Selection among crystals that contain oxygen by density

From a set of 13 crystals that contain oxygen, a crystal with a density of 9.76 g/cm³ is sought, with a tolerance of 0.20 g/cm³. The density is computed for one candidate at a time using BLYP+D4 in the unnamed plane-wave code. The known values of mean atomic mass for the candidates are given below.

| candidate | mean atomic mass (u) |
|---|---|
| HfO2 (P2_1/c) | 70 |
| CdO (rock salt) | 64 |
| MgO (rock salt) | 20 |
| CaO (rock salt) | 28 |
| SrO (rock salt) | 52 |
| NiO (rock salt) | 37 |
| NaCoO2 (R-3m) | 28 |
| MnO (rock salt) | 35 |
| Sr3SnO (Pm-3m) | 80 |
| HfSiO4 (I4_1/amd) | 45 |
| ZnO (wurtzite) | 41 |
| MgO2 (Pa-3) | 19 |
| KTaO3 (cubic perovskite) | 54 |

Among crystals that contain oxygen, a higher mean atomic mass has mostly been found together with a higher density in earlier results, and the search is directed accordingly. Starting with HfSiO4, the result obtained is 6.82 g/cm³. Since the result falls short of the target, the next candidate should have a higher mean atomic mass. HfO2, at 70 u, is selected and yields 9.84 g/cm³. The value agrees with the target of 9.76 g/cm³ within the tolerance, so this crystal is the one being looked for.